**Search over biaxial strain in the (001) plane for the in-plane stress of Al3Ga3As5N (Pmm2)**

Sought: the biaxial strain in the (001) plane that gives Al3Ga3As5N (Pmm2) an in-plane stress of 0.772 GPa ± 0.100 GPa. Method: GFN1-xTB. Program: tblite. Calculations are available only at -1.6, -0.8, +0.8 and +1.6 %.

Starting at -1.6 %, the value obtained is -1.611 GPa. It is known that more stretching needs more tensile stress. As the value so far is too low, the search continued with -0.8 %. The result was -0.778 GPa. A straight line through the last two runs reaches the target at about +0.69 %. The nearest available setting is +0.8 %, which gives 0.714 GPa. This is within the tolerance of the target, and the search ends.